## A target density of states near the Fermi level among films with (001) faces that contain silicon

Question: which of 11 films with (001) faces that contain silicon has a density of states near the Fermi level of 0.506 states/eV per atom, within 0.020 states/eV per atom? We calculate the density of states near the Fermi level with r2SCAN in the unnamed plane-wave code, one candidate at a time.

For every candidate, the mean nearest-neighbour distance is available from earlier calculations. They are listed below.

```
candidate         crystal structure                     film  mean nearest-neighbour distance (Å)
Ti2MoSi6(001)                  C222                    6.5 Å                                2.554
TiNiSi(001)                    Pnma                    7.0 Å                                2.373
Zr3Hf4TiSi8(001)                  –  12 Å, Ti at the surface                                2.537
ScZr3Hf4Si8(001)                  –  12 Å, Sc at the surface                                2.545
AlFe4Si2(001)                     –  10 Å, Si at the surface                                2.433
CoNiSi4(001)                   C2/m                   12.9 Å                                2.282
Ni4PtSi5(001)                     –  14 Å, Pt at the surface                                2.278
CoNi3Si4(001)                     –  11 Å, Co at the surface                                2.246
PtSi(001)                      Pnma                   14.8 Å                                2.403
Ni3PdSi4(001)                     –  11 Å, Pd at the surface                                2.277
CoNiSi2(001)                   P2_1                    4.5 Å                                2.264
```

In earlier results for films with (001) faces that contain silicon, mean nearest-neighbour distance and density of states near the Fermi level mostly rise together: a larger mean nearest-neighbour distance, a higher density of states near the Fermi level. That tells us where to look.

Starting with PtSi(001), we get a density of states near the Fermi level of 0.307 states/eV per atom. The value falls short. A larger mean nearest-neighbour distance should help, so Zr3Hf4TiSi8(001), at 2.537 Å. It gives 0.553 states/eV per atom. Above target. Next is AlFe4Si2(001), with a smaller mean nearest-neighbour distance of 2.433 Å. Result: 0.504 states/eV per atom. This crystal meets the condition, and the search ends here.